Here we search for the biaxial strain in the (0001) plane that brings the density of ZrHfTi2Nb2N6 (P3m1) to 8.04 g/cm³ within 0.02 g/cm³, using MACE-MPA-0 in MACE. We can only run the calculation at the following settings: -2.4, -1.2, 0, +1.2 and +2.4 %.

Our first calculation is at −1.2 %. It gives 8.20 g/cm³.

At this point the value is too high. Recall that stretching a crystal usually lowers its density. Following this, we move to +1.2 %, which gives 8.03 g/cm³.

This matches the target of 8.04 g/cm³ within the tolerance, so the search stops after two runs.

An interpolation between the runs puts exactly 8.04 g/cm³ at roughly +1.06 %.